**Setting the in-plane stress of YSc3Al2N6 (C2) through the choice of biaxial strain in the (001) plane**

We want the biaxial strain in the (001) plane at which YSc3Al2N6 (C2) has an in-plane stress of -5.14 GPa, to within 0.90 GPa. The runs use PBE in the unnamed code. The available settings are -2, -1, +1 and +2 %. There are no runs at any other setting.

First run, at -2 %: -10.05 GPa.

Current value: too low. The physics says that more stretching needs more tensile stress, so the next setting is -1 %, and it yields -4.83 GPa.

That meets the target of -5.14 GPa within the tolerance, which ends the search.